For Ca2AuAs (Heusler), the biaxial strain in the (110) plane that gives a strain normal to the plane of 2.228 %, within 0.200 %, is sought with PBE calculations in CP2K. The search is limited to runs at -3, -1.5, +1.5 and +3 %.

The first run, at +1.5 %, gives -1.034 %.
Because a crystal that is stretched in a plane usually gets thinner across it, a value that is too low points to -1.5 %. That setting gives 1.043 %.
A linear estimate from the last two runs puts the target near -3.2 %. The closest setting, -3 %, yields 2.089 %.
This is within tolerance of the target, 2.228 %, and the search ends after three runs.

The runs above, in sequence:

| strain (%) | normal strain (%) |
|---|---|
| 1.5 | -1.034 |
| -1.5 | 1.043 |
| -3 | 2.089 |